Calculations with SevenNet-l3i5 in SevenNet 0.13.0 are used to find the strain along [0001] under uniaxial stress at which the density of FeRuBi2O6 (R3) equals 8.68 g/cm³ within 0.01 g/cm³. The choice is limited to -3, -1.5, 0, +1.5 and +3 %, since calculations are possible at these settings and at no others.

The first run, at 0 %, gives 8.72 g/cm³. It is known that stretching a crystal usually lowers its density. Because the current value is too high, the next run used +3 % and obtained 8.59 g/cm³.

The last two runs, joined by a straight line, point to about +0.9 %. At +1.5 %, the nearest available setting, the result is 8.65 g/cm³. No setting reaches the target. The neighbouring settings 0 % and +1.5 % bracket 8.68 g/cm³, but neither result is within the tolerance. The closer one is +1.5 %, at 8.65 g/cm³, and a straight line between the two results would reach the target at about +0.9 %.